How the share of Pb replaced by Sr controls the density of PbS (rock salt)

The task is to find the share of Pb replaced by Sr that brings the density of PbS (rock salt) to 4.321 g/cm³, within 0.200 g/cm³. Each run is a calculation with PET-OMAD-S in UPET. Calculations are available only at the following settings: 0, 25, 50, 75 and 100 %.

We begin at 50 %. The result is 5.688 g/cm³. The value is too high, but one run gives no direction. A further run at 0 % is needed. It yields 7.719 g/cm³. On a linear estimate, the target lies at about 84 %. The nearest setting we can use is 75 %. There the value is 4.703 g/cm³. Progress was made, but not enough. Moving further, to 100 %, we obtain 3.737 g/cm³. Neither 75 % nor 100 % gives a result within the tolerance, although the target of 4.321 g/cm³ lies between them. No other setting lies in between. The closest result is 4.703 g/cm³, from 75 %. A straight line between the two points meets the target near 85 %.